Using WC in FLEUR MaX-R8.1, we calculate the density of states near the Fermi level of 11 crystals of space group P3m1 that contain tin in sequence until one reaches 0.48 states/eV per atom within 0.01 states/eV per atom. Before the calculations, each crystal structure was relaxed with PBEsol.

The table lists each candidate with its known mean atomic mass.

| candidate | mean atomic mass (u) |
|---|---|
| InAgSn | 113.80 |
| InNiSn | 97.41 |
| SiSn | 73.40 |
| Ag2AuSn | 132.85 |
| SiGe2Sn | 73.01 |
| CdSnP2 | 73.27 |
| AuPdSnSb | 135.97 |
| AuPd2Sn | 132.13 |
| CuPdSnSb | 102.61 |
| Cu2AuSn | 110.69 |
| Al2Cu2Au3Sn2 | 112.15 |

The choice of the next candidate follows a trend seen in earlier results for crystals of space group P3m1 that contain tin: a higher mean atomic mass mostly accompanies a higher density of states near the Fermi level.

The first candidate is InAgSn, with a density of states near the Fermi level of 0.43 states/eV per atom. Too low: the next candidate needs a higher mean atomic mass. AuPd2Sn, at 132.13 u, yields 0.49 states/eV per atom. The search concludes with this crystal, which matches the target.